Searching crystals that contain tungsten for a wanted maximum zone-centre phonon frequency without LO shift

The question was which of these 10 crystals that contain tungsten has a maximum zone-centre phonon frequency without LO shift of 240.8 cm⁻¹, give or take 20.0 cm⁻¹. I ran the candidates one by one with PBE in VASP 6.6.1.

Below is what earlier calculations give for the mean nearest-neighbour distance of each candidate.

| candidate | mean nearest-neighbour distance (Å) |
|---|---|
| TiWSi2 (P-6m2) | 2.594 |
| WSiC2 (P-4m2) | 1.952 |
| Al2NiW (Heusler) | 2.626 |
| HfWC (P3m1) | 2.191 |
| WSnO5 (Pm) | 1.910 |
| Ba2CaWO6 (I4/m) | 2.154 |
| WMoSiN (Pmm2) | 2.277 |
| Co3W (Cu3Au type) | 2.541 |
| WMo2 (P-3m1) | 2.743 |
| Al5CuWMo (P4/mmm) | 2.677 |

Earlier results for crystals that contain tungsten show that those with a larger mean nearest-neighbour distance mostly have a lower maximum zone-centre phonon frequency without LO shift. I used that to pick the next candidate.

First up was WSnO5. The result was 853.6 cm⁻¹. Too high. Next was WMo2, with a larger mean nearest-neighbour distance of 2.743 Å. The result was 233.1 cm⁻¹. That matches 240.8 cm⁻¹ within the tolerance. This is the one. It took two runs.